Question: which of these 11 cadmium-doped crystals reaches a substitution energy of 0.973 eV, within 0.100 eV? We answer it with PET-OMat-S in UPET 0.3.1, one candidate per run. Earlier calculations give the distance to the site's neighbours of each candidate. The table lists them.

```
candidate   crystal structure                                                             defect  mean distance to neighbours (Å)
NaLiTa2O6                  R3                                         Cd-doped, cell of 40 atoms                            2.403
SnP                 rock salt                                         Cd-doped, cell of 32 atoms                            2.818
AlGa2In3N6               P3m1                                         Cd-doped, cell of 36 atoms                            2.210
Li3N                   P6/mmm                                         Cd-doped, cell of 32 atoms                            2.298
SnSbPS6                    R3                                         Cd-doped, cell of 36 atoms                            2.757
TiAlCu2               Heusler                                         Cd-doped, cell of 32 atoms                            2.694
GaIn2P3                 I-4m2  Cd-doped, −1% biaxial strain in the (001) plane, cell of 30 atoms                            2.561
Li2Ta2PbO7             I4/mmm                                         Cd-doped, cell of 24 atoms                            2.235
In3TlN4                  P3m1                                         Cd-doped, cell of 32 atoms                            2.268
GaInN2                  I-42d                                         Cd-doped, cell of 32 atoms                            2.224
Sc2InN3                 P-3m1                                         Cd-doped, cell of 36 atoms                            2.402
```

Among cadmium-doped crystals, the substitution energy is mostly lower where the distance to the site's neighbours is larger. This is known from earlier results. We choose candidates with it in mind.

1. For Cd-doped NaLiTa2O6, the first candidate, the substitution energy is 2.853 eV.
2. This is too high. So we pick a crystal with a larger distance to the site's neighbours: Cd-doped TiAlCu2, with 2.694 Å. It gives 1.002 eV.

This is the crystal we were looking for.